### CdSe (zinc blende): steering its density with the share of Se replaced by Te

Which share of Se replaced by Te brings the density of CdSe (zinc blende) to 5.467 g/cm³, give or take 0.008 g/cm³? Runs with SevenNet-0 in SevenNet 0.13.0 settle it. The available runs cover 0, 25, 50, 75 and 100 % and nothing in between.

At 50 %, the first calculation yields 5.417 g/cm³. That is too low, and a single run does not show which way to go, so a second run follows at 0 %. It gives 5.303 g/cm³. A linear estimate based on the last two runs lands at about 72 %, so the next run uses 75 %, the nearest available setting. It gives 5.447 g/cm³. Since the last step helped but fell short, the next run is at 100 %, further in the same direction. It returns 5.471 g/cm³. With the target reached within the tolerance, no further runs are needed. In total the search took four runs. Exactly 5.467 g/cm³ would lie at about 95.8 %, judging by interpolation between the runs.